The question is at what thickness of a film with (11-20) faces the ionisation energy of MgSiN2 (P3m1) equals 5.102 eV, give or take 0.020 eV. Each run is a PBE calculation in VASP 6.6.1. Calculations can be done at 4.7, 6.2, 7.8 and 9.3 Å and at no other setting.

A first run at 6.2 Å comes out at 4.959 eV. That falls short of the target. A second run at 9.3 Å should show the direction, and it gives 4.697 eV.

That step went the wrong way, so the next run is on the other side, at 4.7 Å. It gives 5.113 eV. Close enough to the target of 5.102 eV. The search ends after three runs.